Which of 10 crystals of four elements has a longitudinal speed of sound of 6.289 km/s, within 0.200 km/s? We calculate the longitudinal speed of sound for one candidate at a time, using MACE-MPA-0 in MACE. We already know the mean atomic mass for all candidates. The table shows these values.

| candidate | structure | mean atomic mass (u) |
|---|---|---|
| Y4SbClO4 | P2/m | 58 |
| ZrHf2SnO8 | Immm | 58 |
| VTl3Se3S | R3m | 117 |
| Mn2CdFe4Pb | R-3m | 82 |
| Mg6CdTe5Se2 | R3m | 75 |
| YSc3Ga2N6 | Cm | 37 |
| KHf2RuO6 | C2/m | 59 |
| Ti4Cr4CN7 | Amm2 | 32 |
| Cs4GePb3Br12 | Im-3m | 109 |
| ScRuBi2O6 | P4/mmm | 66 |

The choice was guided by earlier results for crystals of four elements. In that group, those with a higher mean atomic mass mostly have a lower longitudinal speed of sound. Our first candidate is Mn2CdFe4Pb, with a calculated longitudinal speed of sound of 3.932 km/s. That value is too low. We move to a lower mean atomic mass and take YSc3Ga2N6, whose mean atomic mass is 37 u. The result is 6.180 km/s. This result is within the tolerance, so the search is over. This is the crystal we wanted.